## Screening crystals of space group R3m that contain sulfur for elastic constant C11

Calculations with PBE in VASP 6.6.1, done one candidate at a time, are used to find which of 9 crystals of space group R3m that contain sulfur has an elastic constant C11 of 73.9 GPa within 1.0 GPa.

Below, the volume per atom of each candidate is given as found in earlier calculations.

| candidate | volume per atom (Å³) |
|---|---|
| Zn3Cd2SeS4 | 23.17 |
| NaAsSeS | 22.07 |
| AlCuSeS | 20.93 |
| ScAgS2 | 21.12 |
| BeHgS2 | 20.08 |
| ZnHgSeS | 25.22 |
| KNbS3 | 24.16 |
| SnPbSeS | 27.57 |
| Cd3Hg2Se2S3 | 27.93 |

Among crystals of space group R3m that contain sulfur, a larger volume per atom has mostly gone with a lower elastic constant C11 in earlier results, and the search uses this to choose.

A first calculation, for Zn3Cd2SeS4, yields 90.4 GPa. Since the result exceeds the target, ZnHgSeS follows, its volume per atom being larger at 25.22 Å³. The result is 83.6 GPa. With the result too high, SnPbSeS is chosen for its larger volume per atom of 27.57 Å³. It returns 76.3 GPa. Too high a value calls for a larger volume per atom. The candidate Cd3Hg2Se2S3, with 27.93 Å³, is calculated next and gives 74.3 GPa. The search ends here, since this crystal meets the target of 73.9 GPa.